BaTl2 (P6_3/mmc): setting the density of states near the Fermi level by thickness of a film with (10-10) faces

The task: find the thickness of a film with (10-10) faces at which the density of states near the Fermi level of BaTl2 (P6_3/mmc) comes to 0.701 states/eV per atom, within 0.030 states/eV per atom. The runs use PBEsol in VASP 6.6.1. Each run must use one of the listed settings. These are 4.5, 9.1, 13.6 and 18.2 Å.

Run one is at 13.6 Å. It yields 0.860 states/eV per atom. The result is too high. One run says nothing about direction. So 18.2 Å is tried. The result is 0.693 states/eV per atom. That is close enough to 0.701 states/eV per atom. The search stops after two runs.